Searching crystals of the Cu3Au type that contain ruthenium for a chosen volume per atom

We have 15 crystals of the Cu3Au type that contain ruthenium and want one with a volume per atom of 13.79 Å³, within 0.10 Å³. The volume per atom is calculated for one candidate at a time, with PET-OMat-S using UPET. We start from the mean atomic mass, which is known for all candidates. It is listed here:

```
candidate  mean atomic mass (u)
Ni3Ru                        69
Ru3Ge                        94
NiRu3                        90
PtRu3                       125
Pd3Ru                       105
NbRu3                        99
AgRu3                       103
CoRu3                        91
CuRu3                        92
Cu3Ru                        73
Ru3W                        122
FeRu3                        90
Fe3Ru                        67
RhRu3                       102
IrRu3                       124
```

Since earlier results for crystals of the Cu3Au type that contain ruthenium show that a higher mean atomic mass mostly goes with a larger volume per atom, we can use the mean atomic mass to guide the choice.

1. The first candidate is FeRu3, with a volume per atom of 13.06 Å³.
2. Below the target: a higher mean atomic mass is needed, and RhRu3, at 102 u, gives 13.84 Å³.

This crystal therefore meets the target, and the search stops after two runs.